Selecting from crystals that contain nitrogen by their band gaps

This section searches 11 crystals that contain nitrogen for a crystal with a band gap of 0.62 eV, to within 0.09 eV. Each candidate in turn is calculated in Quantum ESPRESSO with LDA. Before these calculations, all structures were relaxed with rev-vdW-DF2.

For every candidate the mean atomic mass is known in advance. The values are given below.

| candidate | mean atomic mass (u) |
|---|---|
| AlB2N3 (P3m1) | 15 |
| VMnBr2N2 (P-6m2) | 49 |
| AlB2N3 (P6_3/mmc) | 15 |
| BN (P6_3/mmc) | 12 |
| InB7N8 (Cmm2) | 19 |
| ScB2N3 (R-3c) | 18 |
| InBN2 (Pmmn) | 38 |
| B6SbN5 (R32) | 21 |
| In4B2P3N3 (P3m1) | 51 |
| B6PN5 (R32) | 14 |
| B8PN7 (Fmm2) | 13 |

Earlier results for crystals that contain nitrogen show that those with a higher mean atomic mass mostly have a smaller band gap. This trend guides the choice of candidates.

A first calculation, for B8PN7, yields a band gap of 1.97 eV. The result lies above the target. The next candidate therefore has a higher mean atomic mass, namely InBN2 at 38 u, and gives 0.57 eV. Here the target of 0.62 eV is met, and the crystal in question has been found after two runs.